### Search over the pressure for a target density of GeSb2Te4 (I-4m2)

The pressure at which the density of GeSb2Te4 (I-4m2) reaches 6.686 g/cm³, within 0.010 g/cm³, is sought by calculations with LDA in VASP. No settings other than 0, 0.5, 1, 1.5 and 2 GPa were considered in the runs.

At 0 GPa, the first run yields 6.495 g/cm³. The result is too low, and pressure raises the density. The next setting is therefore 1 GPa, for which 6.621 g/cm³ is obtained. The target is estimated at about 1.52 GPa by a straight line through the last two points. A run at 1.5 GPa, the nearest available setting, gives 6.681 g/cm³. The target is thus met within the tolerance after three runs.